I look among 11 crystals of four elements for one with a formation energy of -2.468 eV/atom within 0.070 eV/atom, calculating each candidate in turn with PBEsol in the unnamed code. I list below the mean nearest-neighbour distance of each candidate, as known from earlier calculations.

```
candidate      structure  mean nearest-neighbour distance (Å)
KMg2GaS4           I-42m                               2.4149
Li2HgSiSe4          Ama2                               2.3758
Co4Ni4Si5Ge3          Pm                               2.2776
HgSnPb2S4           P2/m                               2.8341
Ni5Cu4Pd3Sn4        Pmmm                               2.6516
Cs2BiSbTe4          C2/m                               3.2565
TiSnPb2O6           Pmm2                               2.0455
ZrTi2Pb3O9            Pm                               2.0190
LiGaSnS4             I-4                               2.3221
ZnGeSbP       I2_12_12_1                               2.4360
MgZn3SeS3            R3m                               2.3596
```

For crystals of four elements, a larger mean nearest-neighbour distance has mostly gone with a higher formation energy in earlier results, and this guided my choice.

For Li2HgSiSe4, the first candidate, I get -0.709 eV/atom. Too high, so next comes ZrTi2Pb3O9 with a smaller mean nearest-neighbour distance of 2.0190 Å, giving -2.423 eV/atom. This is the crystal I was looking for.